The share of Al replaced by In at which the volume per atom of AlN (rock salt) reaches 10.82 Å³, within 0.20 Å³, is determined from calculations with PBEsol in GPAW 26.7.0. The settings accessible to the calculations are restricted to 0, 25, 50, 75 and 100 %.

The initial run is performed at 0 % and gives 8.33 Å³. Since the value at the extreme setting used first was too low, the search was continued on the only remaining side, with 50 %. A value of 10.70 Å³ was obtained. This result meets the target within the tolerance. The search was accordingly concluded, two runs having been made in all.